Finding the pressure at which TiO2 (I4_1/amd) reaches a target minimum direct gap

The minimum direct gap of TiO2 (I4_1/amd) should come to 3.982 eV, within 0.004 eV. Calculations in VASP with HSE06 show at which pressure this happens. The crystal structures come from an earlier relaxation with PBE. Runs are possible only at 0, 4, 8 and 12 GPa.

We start at 0 GPa and get 3.916 eV. The opening run takes an extreme setting. Its value comes out too low, so only the settings on one side stay in play. Next is 4 GPa, which gives 3.954 eV. A linear estimate places the target at about 6.9 GPa. Since 8 GPa is the nearest available setting, the next run uses it and gives 3.983 eV. This meets the target of 3.982 eV within the tolerance, and the search stops.

In order of execution, the runs are as follows.

```
pressure (GPa),minimum direct gap (eV)
0,3.916
4,3.954
8,3.983
```